### A target longitudinal speed of sound among crystals that contain zinc

Among 10 crystals that contain zinc, which reaches a longitudinal speed of sound of 3.97 km/s to within 0.06 km/s? Calculations with the unnamed plane-wave code at the PBEsol level, one crystal at a time, decide it.

From earlier calculations, the candidates have the following mean nearest-neighbour distances:

```
candidate,structure,mean nearest-neighbour distance (Å)
HgZnTe2,R3m,2.68
Mg2ZnCdSe4,P3m1,2.53
Sr2ZnBiP,P2_1/m,2.62
ZnPt,P4/mmm,2.65
Zn3Hg2Se5,Imm2,2.48
TiZnCuAgS4,I-4,2.30
Zn3Te2Se,I-4m2,2.55
ZnCd5Te4Se2,P3m1,2.69
Zn2AsH,P4/mmm,2.14
MgZnO2,Cmmm,1.95
```

Among crystals that contain zinc, a larger mean nearest-neighbour distance has mostly gone with a lower longitudinal speed of sound in earlier results. The choice follows this.

For Zn2AsH, the first candidate, the result is 4.42 km/s.

Above the target, hence TiZnCuAgS4 next, whose mean nearest-neighbour distance of 2.30 Å is larger. Result: 4.83 km/s.

The result for TiZnCuAgS4 moved away from the target, against the rule of thumb, so the mean nearest-neighbour distance is not all that counts. The search continues. Since the value is too high, we pick Zn3Te2Se with its larger mean nearest-neighbour distance (2.55 Å) and obtain 3.95 km/s.

The result is within tolerance, so this is the crystal sought, and the search ends after three runs.